Which of 9 crystals that contain gallium has a longitudinal speed of sound of 3.732 km/s, to within 0.200 km/s? The longitudinal speed of sound is obtained candidate by candidate from MACE-MPA-0 calculations in MACE 0.3.16.

From earlier calculations, the candidates have the following values of volume per atom.

```
candidate    structure  volume per atom (Å³)
AlGaIn2Sb4       P-4m2                 32.83
GaBiO4          P3_121                 16.48
ScAl4Ga3N8          Cm                 11.51
AlGaAu            P4mm                 18.71
AlGa3Sb2P2        Amm2                 24.90
GaNi4CuSe8       F-43m                 19.21
Ga3InSbAs2P         Pm                 25.99
GaFeCo2        Heusler                 11.80
Li3Al2GaO6        P31m                 10.60
```

For crystals that contain gallium, previous results show a lower longitudinal speed of sound in most cases where the volume per atom is larger. This relation directs the search.

The initial calculation, for Li3Al2GaO6, yields 7.074 km/s. As the result exceeds the target, the next candidate has a larger volume per atom. This is AlGa3Sb2P2, at 24.90 Å³, which gives 4.855 km/s. A linear estimate from the last two results puts the target near a volume per atom of 32.14 Å³. The nearest remaining candidate is AlGaIn2Sb4, at 32.83 Å³, which yields 3.763 km/s. With its result inside the tolerance, this crystal is the one sought, and no further candidates are examined.